**Determination of the share of Y replaced by Al at which Y3Sc4N7 (C2/m) attains a specified lattice parameter c**

The question considered is which share of Y replaced by Al brings the lattice parameter c of Y3Sc4N7 (C2/m) to 9.302 Å, with a tolerance of 0.030 Å. It is answered by PBE calculations in VASP 6.6.1. Results exist for the settings 0, 33.3, 66.7 and 100 % only. Intermediate settings were not computed.

The run at 33.3 %, the first of the series, gives 9.789 Å.

The result lies above the target. To establish the direction, a second calculation is performed at 100 %, which yields 9.301 Å.

The search therefore ends, having required two runs in total.